Which of 14 crystals of space group C2/m has a formation energy of −0.43 eV/atom, within 0.07 eV/atom? The formation energy is calculated with PBEsol in VASP, one candidate at a time.

Each candidate's mean atomic mass is known from the start and appears in the following table.

| candidate | mean atomic mass (u) |
|---|---|
| Ge3Sn2S5 | 61.56 |
| Zr8SiCN6 | 53.37 |
| La4AlCuO8 | 55.30 |
| HfTi5N6 | 41.82 |
| In2Cu3RhO6 | 51.60 |
| Y6ScGaN8 | 47.51 |
| Ni7Pt | 75.74 |
| Y6AlGaN8 | 46.39 |
| Al3Pt | 69.01 |
| TiSn3Te4S4 | 86.89 |
| CuSnO3 | 46.05 |
| Sc4GaInN6 | 37.37 |
| Nb2W3 | 147.47 |
| Al6WMo | 55.21 |

To choose among the candidates, we use what earlier results for crystals of space group C2/m show: a higher mean atomic mass mostly comes with a higher formation energy.

First calculated is CuSnO3, and the result is −1.16 eV/atom. The value is too low. A higher mean atomic mass should help, so Al3Pt (69.01 u) is next. Its result is −0.49 eV/atom. That is within the tolerance of the target, and this crystal is the one we wanted.